Target: a uniaxial stress of 7.5 GPa for HfTi4CN4 (R3m), within 0.8 GPa. The strain along [11-20] under uniaxial stress is varied, and each run is calculated with PET-MAD-S 1.6 in UPET. Results can be obtained for -2, -1, +1 and +2 %, but not for intermediate or other settings.

A first run at +1 % gives 3.6 GPa. As the value is too low and more stretching needs more tensile stress, the next run uses +2 %. The result is 7.2 GPa. This lies within the tolerance, and the search is complete.